## Density across crystals that contain barium: locating a target value

Among 11 crystals that contain barium, we seek one whose density is 5.416 g/cm³ within 0.060 g/cm³, calculating candidates one by one with PBE+U in SIESTA 5.4.2. Known values of mean atomic mass for the candidates are as follows.

| candidate | structure | mean atomic mass (u) |
|---|---|---|
| BaSrMnSnO6 | P3m1 | 49 |
| BaTiO3 | cubic perovskite | 47 |
| Ba3HfTi2O9 | P4/mmm | 55 |
| BaSrTi2O6 | Fm-3m | 42 |
| BaTiO3 | P4mm | 47 |
| Ba3Zr2SnO9 | Cmmm | 57 |
| BaHf2PbO6 | Pmm2 | 80 |
| BaSrTiSnO6 | I-4 | 49 |
| Ba2HfTiO6 | P4mm | 60 |
| Ba3Ti2SnO9 | Cmmm | 51 |
| BaSrHfTiO6 | Pmmm | 55 |

The choice is guided by earlier results for crystals that contain barium: in these, a higher mean atomic mass mostly comes with a higher density.

The search opens with Ba2HfTiO6, at 7.003 g/cm³. The next candidate, BaSrTi2O6, has a lower mean atomic mass of 42 u, chosen because the last result was too high. Its result is 5.374 g/cm³. This crystal is the one sought, which ends the search after two runs.